## Target density of states near the Fermi level of VPt2 (Immm) and the corresponding thickness of a film with (001) faces

We require the thickness of a film with (001) faces that brings the density of states near the Fermi level of VPt2 (Immm) to 1.301 states/eV per atom (tolerance 0.040 states/eV per atom). Runs were made with GPAW at the PBE level. Calculations can only be run at the following settings: 4.2, 8.4, 12.6 and 16.8 Å.

The initial run was made at 4.2 Å and gave 1.885 states/eV per atom.

Because the first setting was at the edge of the range and its value was too high, the remaining settings all lie in one direction. 8.4 Å follows and returns 1.306 states/eV per atom.

This meets the target of 1.301 states/eV per atom within tolerance. The search is complete after two runs.